The task is to find the strain along [100] under uniaxial stress that gives LaLuO3 (C2/m) a minimum direct gap of 4.427 eV within 0.005 eV. Each run is an r2SCAN+rVV10 calculation in VASP. The crystal structures were relaxed with r2SCAN beforehand, and these calculations use those geometries. Calculations can only be done at -1, 0, +1 and +2 %.

Starting at 0 %, the result is 4.391 eV.
Too low, and one result says nothing about the direction. The next run, at -1 %, gives 4.427 eV.
That meets the target within the tolerance, and the search ends there.